Among 9 crystals of space group P-42_1m, one with a minimum direct gap of 4.603 eV within 0.100 eV is sought. Candidates are calculated one after the other with PBE0@PBE using GPAW 26.7.0. The crystal structures used in these calculations had previously been relaxed with PBEsol.

Values of the mean atomic mass, available beforehand for every candidate, are collected in the table below.

```
candidate  mean atomic mass (u)
MgAs2O6                   30.02
GeSnO4                    42.56
SnSiO4                    35.13
ZrSiO4                    30.55
HfGeO4                    52.52
SiGeO4                    27.45
Y2Si3N4O3                 30.51
MgTaNbO6                  43.79
YAgTe2                   112.99
```

The choice of candidates draws on earlier results for crystals of space group P-42_1m, which indicate that a higher mean atomic mass mostly goes together with a smaller minimum direct gap.

The search begins with GeSnO4, for which the calculation gives 3.537 eV. The result is below the target, which points to a crystal with a lower mean atomic mass. For SiGeO4, with a mean atomic mass of 27.45 u, the value obtained is 5.723 eV. The straight line defined by the last two results reaches the target at a mean atomic mass of approximately 35.19 u. The next calculation is therefore made for SnSiO4, whose mean atomic mass of 35.13 u is closest, and gives 4.654 eV. The result matches the target of 4.603 eV within the tolerance, so this crystal is identified as the one sought.